Zn2Hg2TeSe3 (Pm): matching a target mean nearest-neighbour distance by adjusting the strain along [100] under uniaxial stress

This search asks which strain along [100] under uniaxial stress gives Zn2Hg2TeSe3 (Pm) a mean nearest-neighbour distance of 2.553 Å, within 0.001 Å. The calculations are done with Stillinger-Weber in LAMMPS. Runs can be done at -2.4, -1.2, 0, +1.2 and +2.4 %, but not at any setting in between or beyond.

We start at 0 % and get 2.542 Å. The current result is too low. Given that stretching a crystal usually moves its atoms apart, the setting +1.2 % is the sensible next step, and it yields 2.548 Å. A straight line through the last two runs reaches the target at about +2.2 %. The nearest available setting is +2.4 %, which gives 2.553 Å. This result is close enough, so no further runs are needed.

All runs from this study are collected in the following table, from first to last.

| strain (%) | mean nearest-neighbour distance (Å) |
|---|---|
| 0 | 2.542 |
| 1.2 | 2.548 |
| 2.4 | 2.553 |